**Pressure and the minimum direct gap of BaO (rock salt)**

At which pressure does the minimum direct gap of BaO (rock salt) reach 3.342 eV, within 0.020 eV? Calculations with HSE06 in VASP answer this. These calculations start from structures relaxed beforehand with r2SCAN. The calculations can be done at 0, 2, 4 and 8 GPa only.

The search begins at 2 GPa, with a result of 3.265 eV.

The result falls short of the target. We need a second point to find the direction. At 8 GPa we get 3.017 eV.

By a linear estimate from the last two runs, the target lies near 0.1 GPa. The closest setting is 0 GPa. Its result is 3.355 eV.

The value falls within the tolerance. The search took three runs in all.